Find one of 14 crystals of space group R-3 whose elastic constant C44 is 76 GPa, within 4 GPa. You compute the candidates one after another using MACE-MPA-0+D3(BJ) in MACE 0.3.16. The table below lists the mean nearest-neighbour distance of each candidate, taken from earlier calculations.

```
candidate  mean nearest-neighbour distance (Å)
Li2TaAsO6                                1.888
Y2AlGaO6                                 1.972
Ce2AlGaO6                                2.008
CaPbO3                                   2.185
Sc2GaInO6                                2.045
AlGaBi2O6                                2.025
LaTaSn2O6                                2.125
YAl3O6                                   1.897
Li2TaNbO6                                1.984
GePTe3                                   2.614
GaInO3                                   1.994
NaTaO3                                   2.011
MgAsSe3                                  2.424
NaNbO3                                   2.000
```

The choice follows a trend from earlier results for crystals of space group R-3. Where the mean nearest-neighbour distance is larger, the elastic constant C44 is mostly lower. You start with AlGaBi2O6, which gives 61 GPa. Since the value falls short of the target, Y2AlGaO6 comes next, with a smaller mean nearest-neighbour distance of 1.972 Å. It gives 82 GPa. Joining the last two results by a straight line, you expect the target at a mean nearest-neighbour distance of about 1.987 Å. You pick Li2TaNbO6, at 1.984 Å, and get 107 GPa. The result for Li2TaNbO6 moves away from the target, against the rule of thumb, so the mean nearest-neighbour distance is not all that counts. The search continues. To bring the value down, you take Ce2AlGaO6, with a larger mean nearest-neighbour distance (2.008 Å), and obtain 74 GPa. That matches the target of 76 GPa, and the search ends after four runs.